Among 15 point defects in crystals that contain selenium, which one has a change in volume per atom of 2.552 % (within 0.300 %)? We compute candidates singly with rev-vdW-DF2 in Quantum ESPRESSO 7.5.

Earlier calculations give the distance to the site's neighbours of each candidate, as the following table lists.

```
candidate	crystal structure	defect	mean distance to neighbours (Å)
W4TeSe7	P3m1	I-doped, cell of 36 atoms	2.81
Ge2SeS	Pmn2_1	12.5% As	2.57
Bi2TeSe	P3m1	5.56% W	2.67
MoTeSe	P-6m2	25% As, −0.75% biaxial strain in the (0001) plane	2.56
GeSe2	CdI2 type	Sb-doped, cell of 27 atoms	2.72
GeSnSeS	Pmn2_1	25% Sb	2.94
NbW3SeS7	P3m1	4.76% Sb	2.80
MoSeS	P-6m2	As-doped, +2% biaxial strain in the (0001) plane, cell of 24 atoms	2.52
Mo2TeSeS2	P3m1	Bi-doped, cell of 24 atoms	2.86
TaMoSeS3	P3m1	8.33% As	2.62
Mo4Te5Se3	P3m1	Sb-doped, cell of 36 atoms	2.88
Ge4Se3S	Pm	12.5% Sb	2.81
GeSb2Se4	R3m	25% I	3.44
Pt3Se5S	Cm	P-doped, cell of 27 atoms	2.42
Sb4Te5Se	R3m	20% As	2.80
```

Earlier results on point defects in crystals that contain selenium guide the search. In that group, crystals whose distance to the site's neighbours is larger mostly have a larger change in volume per atom.

First we compute As-doped MoSeS and find a change in volume per atom of -1.395 %. Too low, so we turn to a larger distance to the site's neighbours and pick Bi-doped Mo2TeSeS2 (2.86 Å). The result is 1.060 %. We need a larger distance to the site's neighbours and take GeSnSeS with 25% Sb, with 2.94 Å. It returns 5.195 %. A linear estimate from the last two results suggests a distance to the site's neighbours of roughly 2.89 Å. The closest remaining candidate is Sb-doped Mo4Te5Se3 (2.88 Å), which yields 2.419 %. The result satisfies the target 2.552 %, so the search ends here. It takes four runs.